This memo records a search among 11 crystals of three elements for a maximum zone-centre phonon frequency without LO shift of 283.77 cm⁻¹ within 20.00 cm⁻¹, calculating one candidate at a time with PBE in VASP 6.6.1. The candidates and their known mean atomic mass values are as follows.

```
candidate,mean atomic mass (u)
HfNbC2 (P-6m2),73.9
ZnBeS2 (P3m1),34.6
HfTiC2 (P4/mmm),62.6
ZrAl2Sn (Pmm2),66.0
TiGeO4 (Cmmm),30.7
CsKI2 (P-3m1),106.5
TaCo2Ir (P4/mmm),122.8
NbCoSb (half-Heusler),91.2
BaPtSb (P-6m2),151.4
Mg3ZnO4 (P4/mmm),25.3
TaVO4 (R-3m),49.3
```

Earlier results for crystals of three elements show that a higher mean atomic mass mostly goes with a lower maximum zone-centre phonon frequency without LO shift. This guides the choice among crystals of three elements. The search starts with ZrAl2Sn, which gives 244.82 cm⁻¹. To raise the value, a crystal with a lower mean atomic mass is taken: TaVO4, at 49.3 u. Its result is 660.59 cm⁻¹. From a straight line through the two latest results, the target corresponds to a mean atomic mass of about 64.4 u. The next candidate is HfTiC2, at 62.6 u, with a result of 636.01 cm⁻¹. Search closed without a match. The results so far and the search rule place the wanted crystal at a mean atomic mass between 62.6 u and 66.0 u. None of the untried candidates falls in that interval. Closest result: ZrAl2Sn, at 244.82 cm⁻¹.